### Searching over the share of Bi replaced by Sb to reach a target density for InBi2 (P6/mmm)

The task was to find the share of Bi replaced by Sb that brought the density of InBi2 (P6/mmm) to 9.8 g/cm³, within 0.1 g/cm³. Each run was a PBEsol calculation done in VASP. We restricted ourselves to 0, 25, 50, 75 and 100 %, because no calculations could be carried out at any other setting.

We began with a run at 50 %, which gave 8.7 g/cm³. Too low. One run did not tell us the direction, so we made a second one at 25 % and got 9.3 g/cm³.

From the last two points, a straight line gave about 4 % for the target. The nearest available setting was 0 %. It gave 9.8 g/cm³. That was close enough, and the search ended here.